Which pressure brings SiGe (C2/c) to the target lattice parameter b?

At which pressure does the lattice parameter b of SiGe (C2/c) come to 7.772 Å, within 0.003 Å? We answer this with Tersoff calculations in LAMMPS. Calculations are only available at the following settings: 0, 0.5, 1, 1.5 and 2 GPa.

The starting point is 0 GPa, with a result of 7.831 Å. The value so far is too high. Since pressure usually shortens the lattice parameters, the next setting to try is 1 GPa, which gave 7.801 Å. A straight line through the last two runs reaches the target at about 1.97 GPa. The nearest available setting is 2 GPa, which gives 7.773 Å. This meets the target of 7.772 Å within the tolerance, so no further runs are needed.